For ZnSnO2 (P4mm), the pressure is sought at which the lattice parameter c equals 4.59 Å within 0.03 Å. The search uses rev-vdW-DF2 as implemented in VASP. It should be borne in mind that the workflow permits runs at 0, 1.5, 3 and 6 GPa alone.

At 1.5 GPa, the starting point, the result is 4.31 Å. It is known that pressure usually shortens the lattice parameters. With the present value too low, the search therefore moves to 0 GPa, which returns 4.58 Å. The result is within tolerance, which concludes the search.